This section follows a search for the biaxial strain in the (0001) plane that brings the volume per atom of Al2CuAg (P-6m2) to 14.44 Å³, with a tolerance of 0.02 Å³, based on PBEsol runs in the unnamed code. Runs are available at -1.5, -1, -0.5 and 0 % and at no other settings, which means the setting in question can only be one of these.

The initial run is made at 0 % and gives 14.75 Å³. It is known that stretching a crystal usually gives it more volume. With the current value too high, this pointed the search toward -0.5 %, and the run there gave 14.64 Å³. From a straight line through the last two runs, the target should be reached at about -1.41 %. The next run is therefore made at -1.5 %, the nearest setting available, and gives 14.44 Å³. That is close enough to 14.44 Å³ to fall within the tolerance, and no further runs were needed.